Which of 12 crystals that contain oxygen has a band gap of 2.913 eV, within 0.100 eV? The band gap is calculated with MS2 in GPAW, one candidate at a time. The crystal structures used here come from relaxations done with PBEsol.

Each candidate's mean atomic mass, known beforehand, is listed below.

```
candidate   structure  mean atomic mass (u)
LiNbO3            R3c                  29.6
AlBO3            R-3c                  17.2
Ba2ZnTeO6       Fm-3m                  56.4
NaLiNb2O6          R3                  31.2
Ga3InCd2O8       R-3m                  48.3
ZrHfO4           Pban                  55.6
SiGeO4             C2                  27.5
SiGeO4           Cmmm                  27.5
InPO4            Cmcm                  35.0
NiO              R-3m                  37.3
Al3InO6            R3                  29.2
KLaTi2O6       P4/mmm                  37.0
```

In earlier results for crystals that contain oxygen, a smaller band gap was mostly found together with a higher mean atomic mass. This steers the choice.

The first crystal calculated is Al3InO6, giving 4.026 eV.

Too high, so next a crystal with a higher mean atomic mass: NiO (mean atomic mass 37.3 u), which gives 2.186 eV.

From a linear estimate the target should lie at a mean atomic mass of about 34.1 u. The nearest candidate still untried is InPO4, at 35.0 u, which gives 2.977 eV.

Match found: this is the crystal that was looked for. Search closed.